**The ionisation energy across films that contain antimony and the choice of a candidate**

We search 9 films that contain antimony for a crystal with an ionisation energy of 8.199 eV, accepting deviations up to 0.100 eV. Each candidate is calculated separately with PBE in Quantum ESPRESSO. The starting point is the mean nearest-neighbour distance of the candidates, taken from earlier calculations and given in the following table.

| candidate | crystal structure | film | mean nearest-neighbour distance (Å) |
|---|---|---|---|
| Al2SbAs(11-20) | P3m1 | 4.2 Å | 2.480 |
| PdSbTe(001) | P2_13 | 6.6 Å | 2.677 |
| MgSb2O6(100) | P4_2/mnm | 7.1 Å | 1.976 |
| Al3SbAs2(110) | – | 12 Å, Sb at the surface | 2.489 |
| PbSb2O6(11-20) | P-31m | 10.8 Å | 2.036 |
| In3SbAsP(100) | – | 9 Å, As at the surface | 2.650 |
| GaIn2SbP2(11-20) | P3m1 | 8.5 Å | 2.533 |
| Ga4In2SbAsP4(100) | – | 8 Å, Sb at the surface | 2.425 |
| BiSb(010) | P2_1/m | 11.2 Å | 2.914 |

The choice of candidate follows a trend seen in earlier results for films that contain antimony: where the mean nearest-neighbour distance is larger, the ionisation energy is mostly lower. The calculation for BiSb(010), the first candidate, yields 4.468 eV. Since the result lies below the target, we turn to a crystal with a smaller mean nearest-neighbour distance, namely PbSb2O6(11-20) at 2.036 Å. It gives 7.205 eV. To raise the value toward the target, a crystal with a smaller mean nearest-neighbour distance is chosen next: MgSb2O6(100), at 1.976 Å, which gives 8.152 eV. Since the value falls inside the tolerance, the search ends here with this crystal as the one sought.